## Searching films that contain germanium for a target ionisation energy

Which of these 11 films that contain germanium has an ionisation energy of 4.97 eV, to within 0.04 eV? We find out by calculating candidates one after another with r2SCAN in the unnamed plane-wave code. We did not relax the structures in this step. That had already been done with PBEsol. From earlier calculations, the candidates have the following values of band gap:

```
candidate        crystal structure                    film  band gap (eV)
Si4GeC(11-20)                 P3m1                   3.6 Å          0.735
Si4Ge3SnC2(010)                 Cm                   3.6 Å          1.037
HfGeO4(101)                 I4_1/a                   8.8 Å          3.974
SiGe2Pb(11-20)                P3m1                  10.4 Å          0.361
SiGe(010)                     C2/c        11.8 Å, H-capped          1.187
GeSnSb2Te5(010)                 Cm                   6.1 Å          0.620
GeSe2(110)                    Pa-3                   9.6 Å          0.674
CaCdGeP2(11-20)             P6_3mc                   4.0 Å          0.668
Zn2CuGeO4(110)                   –  8 Å, Ge at the surface          1.036
ZnBeGeSnP4(100)                I-4                   8.1 Å          0.888
SiGe2C(11-20)                 P3m1                   3.5 Å          0.550
```

Among films that contain germanium, those with a larger band gap mostly have a higher ionisation energy as well, judging by earlier results. That shapes which candidate we try. Our first run is on Zn2CuGeO4(110), which gives 5.61 eV. The result is above target, so a smaller band gap is called for. SiGe2Pb(11-20) has 0.361 eV and comes out at 4.80 eV. The straight line through the two most recent results hits the target at about 0.503 eV in band gap. Nearest remaining is SiGe2C(11-20), at 0.550 eV, giving 4.97 eV. This is the crystal we were looking for, so the search stops after three runs.